Locating the strain along [111] under uniaxial stress at which CoSi2 (fluorite) reaches the wanted mean nearest-neighbour distance

This search fixes the strain along [111] under uniaxial stress for which CoSi2 (fluorite) reaches a mean nearest-neighbour distance of 2.308 Å, give or take 0.001 Å. Calculations: PBE, VASP 6.6.1. The only settings we can calculate are -1, 0, +1 and +2 %.

We start at 0 % and get 2.320 Å. The current value is too high. Because stretching a crystal usually moves its atoms apart, the search continues with -1 % and gets 2.308 Å. The value is close enough to 2.308 Å, so the search closes after two runs.